### How a crystal with a target minimum direct gap is picked out from crystals of space group Cm

Among 11 crystals of space group Cm, the one with a minimum direct gap of 0.847 eV is to be found, to within 0.080 eV. The candidates are calculated one at a time in the unnamed code with PBEsol. For each candidate, the mean nearest-neighbour distance has been calculated before. The values are as follows.

```
candidate,mean nearest-neighbour distance (Å)
AlGa4As4P,2.41
Sc2GaIn2N5,2.20
AlIn3AsP3,2.45
Si7Ge,2.35
TaAl2SbO8,1.86
Ga3SbAsP,2.42
AlB5As2P4,2.01
Al5Ga3As4P4,2.36
GeSnTe2,2.93
TaVAl2O8,1.80
Ga3In4AsP6,2.43
```

For crystals of space group Cm, the mean nearest-neighbour distance and the minimum direct gap have mostly moved in opposite directions in earlier results: a larger mean nearest-neighbour distance went with a smaller minimum direct gap. The next candidate is chosen on this basis.

1. The first candidate is AlB5As2P4, for which a minimum direct gap of 1.332 eV is obtained.
2. This result is too high, so a crystal with a larger mean nearest-neighbour distance is chosen next: Sc2GaIn2N5, whose mean nearest-neighbour distance is 2.20 Å. It gives 1.926 eV.
3. With Sc2GaIn2N5, the search has moved away from the target, contrary to the rule of thumb. Mean nearest-neighbour distance is thus only a rough guide, and further candidates are tried. A larger mean nearest-neighbour distance should bring the value down, so AlIn3AsP3 is chosen, with 2.45 Å. Its result is 0.887 eV.

With this crystal the target is reached, so no further candidates need to be calculated.